Among 10 crystals that contain indium, one with a band gap of 0.48 eV, within 0.06 eV, is to be found. Candidates are calculated one at a time with HSE03 in VASP. The geometries used here come from an earlier relaxation with PBEsol.

Known in advance for all candidates is the mean atomic mass, given in the following table.

\begin{tabular}{lr}
\hline
candidate & mean atomic mass (u) \\
\hline
In2Te5 (I4/m) & 124 \\
MgSc2In2CdO8 (Pm) & 42 \\
Al2Ga3InSb6 (P31m) & 92 \\
GaIn3N4 (Pm) & 59 \\
Ga2InN3 (P6\_3mc) & 49 \\
ScAl2In3N6 (Cm) & 44 \\
Al2InBN4 (P3m1) & 29 \\
Al2In2SbAsP2 (Pmm2) & 68 \\
InBSb2 (P3m1) & 92 \\
Al2In3P5 (I-4m2) & 55 \\
\hline
\end{tabular}

Among crystals that contain indium, a higher mean atomic mass has mostly gone with a smaller band gap in earlier results. The choice is guided by this. A first calculation, for Al2InBN4, gives 2.02 eV. To bring the result down, Al2Ga3InSb6 is calculated next, with a higher mean atomic mass of 92 u. It gives 0.51 eV. This crystal matches the target, so the search is stopped. Total: two runs.